Goal: among 11 crystals of three elements, find one with a minimum direct gap of 3.46 eV (tolerance 0.20 eV). Each candidate is calculated separately in VASP at the MS2 level. Before these calculations, all structures had been relaxed using PBEsol.

Listed below is the mean atomic mass of every candidate, known in advance.

```
candidate  structure  mean atomic mass (u)
ScTaO4          P2_1                    48
Na3Li2F5        R-3m                    18
K2Na3F5         R-3m                    24
YTaO4           P2_1                    56
HfTiO4          P2_1                    48
LaTaO4          P2_1                    64
Si3GeO8           C2                    24
Mg6AsP3         R-3m                    31
TiSiO4            P2                    23
CaCO3           R-3c                    20
CaFe2O4     I4_1/amd                    31
```

Earlier results for crystals of three elements show that those with a higher mean atomic mass mostly have a smaller minimum direct gap. This guides the choice.

Beginning with Na3Li2F5 gives 7.31 eV. To bring the value down, ScTaO4 is chosen (mean atomic mass 48 u, higher). Result: 3.40 eV. ScTaO4 meets the target with 3.40 eV, after two runs.